To pin down the biaxial strain in its plane at which ZrPtSn2Se8 (single layer) had a film height of 3.22 Å, within 0.01 Å, a series of PET-OMAD-S runs was made in UPET. Only a fixed set of settings was available for the simulations: 0, +0.75, +1.5 and +2.25 %.

A first calculation at +0.75 % yielded 3.19 Å.

The first value was too low. Without knowing which way to move, we ran a second calculation at 0 %, which gave 3.22 Å. That was close enough to 3.22 Å, and the search ended after two runs.